The search looks among 8 crystals with the rock-salt structure for one with a linear thermal expansion coefficient at 300 K of 11.4 ×10⁻⁶/K ± 0.4 ×10⁻⁶/K. Candidates are calculated one by one with LDA in Quantum ESPRESSO.

The table below lists the Debye temperature of every candidate, taken from earlier calculations.

| candidate | elastic Debye temperature (K) |
|---|---|
| CaSe | 347.3 |
| MgS | 588.9 |
| AgCl | 151.1 |
| SrTe | 217.8 |
| ZrN | 692.1 |
| NbC | 780.5 |
| PbTe | 193.1 |
| CdO | 354.1 |

Within crystals with the rock-salt structure, earlier results link a higher Debye temperature to a smaller linear thermal expansion coefficient at 300 K in most cases. Candidates are chosen with this in mind.

The first candidate is ZrN, with a linear thermal expansion coefficient at 300 K of 5.8 ×10⁻⁶/K. Too low. Next is CdO, whose Debye temperature is lower at 354.1 K. Result: 11.7 ×10⁻⁶/K. The search therefore ends: this is the crystal sought.